The aim is to identify, among 10 crystals that contain silicon, a crystal whose density is 9.9 g/cm³ within 0.2 g/cm³. Calculations with PBEsol in the unnamed code are performed on one candidate at a time.

The candidates and their known values of the mean atomic mass are presented in the following table.

```
candidate   structure  mean atomic mass (u)
W4Si7          Cmc2_1                    85
SrCdSiS4         Ama2                    51
SiO2           P6_222                    20
SiC              Pnma                    20
SiN         NiAs type                    21
Cu3Si        P6_3/mmc                    55
Si3Ge            R-3m                    39
LaAl2Ru2Si     P4/mmm                    71
SiO2            I-42d                    20
Si15Ge          F-43m                    31
```

Prior results for crystals that contain silicon suggest that the density is mostly higher where the mean atomic mass is higher, and the search makes use of this relation.

1. Starting with SiO2 (I-42d), the calculated density amounts to 2.2 g/cm³.
2. As the result is too low, W4Si7 is chosen next, its mean atomic mass of 85 u being higher. It produces 9.9 g/cm³.

This crystal thus satisfies the condition of the search, which ends here.